# Search for a target minimum direct gap among crystals that contain tellurium

The search seeks, among 11 crystals that contain tellurium, one with a minimum direct gap of 2.33 eV to within 0.05 eV, calculating each candidate in turn with PBE0@PBE in GPAW 26.7.0. Structural relaxation preceded the calculations and was done with r2SCAN+D3(BJ). Known values of mean atomic mass for the candidates are as follows.

```
candidate     structure  mean atomic mass (u)
W4TeSe4S3            Cm                 106.3
GaIn5Te3Se3          Cm                 105.3
TeH2O4       P2_12_12_1                  27.7
InSbTe2Se           R3m                 114.2
In2TeSe              Cm                 109.1
WMoTe2S2             Cm                  99.9
BiTeI            P6_3mc                 154.5
BiSbTe2Se            Cm                 133.0
Sb2Te2S              Cm                 106.2
WMoTeS3              Pm                  83.9
Al8Te3Se3S2          Pm                  56.2
```

Among crystals that contain tellurium, a higher mean atomic mass has mostly gone with a smaller minimum direct gap in earlier results. The choice of candidates follows this rule.

1. In2TeSe is taken first and gives 1.45 eV.
2. To raise the result, WMoTeS3, with a lower mean atomic mass of 83.9 u, is calculated next: 2.62 eV.
3. A straight line through the last two results puts the target at a mean atomic mass of about 90.1 u. Of those left, WMoTe2S2 comes nearest (99.9 u) and gives 2.36 eV.

The search ends here, as this crystal fulfils the requirement.